The aim of this part of the work was to locate the pressure for which the volume per atom of Ta (bcc) equals 17.667 Å³ within a tolerance of 0.040 Å³. The calculations were carried out with PBEsol in VASP. Since runs are possible only at 0, 4, 8 and 12 GPa, the answer is restricted to these values.

The first calculation, at 8 GPa, gives 17.040 Å³.

It is known that pressure lowers the volume per atom. As the current result was too low, this pointed to 0 GPa as the next setting, and the run there gave 17.658 Å³.

This value lies within the tolerance, so the search was complete after two runs.